The question addressed here is at which strain along [010] under uniaxial stress the transverse strain of FeCoNiPt (Pmm2) comes to -0.7 % within 0.1 %. Calculations with vdW-DF-C09 in SIESTA provide the answer. Calculations are available only at the settings -1.6, -0.8, +0.8 and +1.6 %.

Starting at -0.8 %, the calculation returns 0.4 %.

Physical reasoning fixes the next step. The present value is too high, and a crystal that is stretched in one direction usually shrinks across it, so the search continues with +1.6 %, giving -0.7 %.

With the result inside the tolerance, the search is complete after two runs.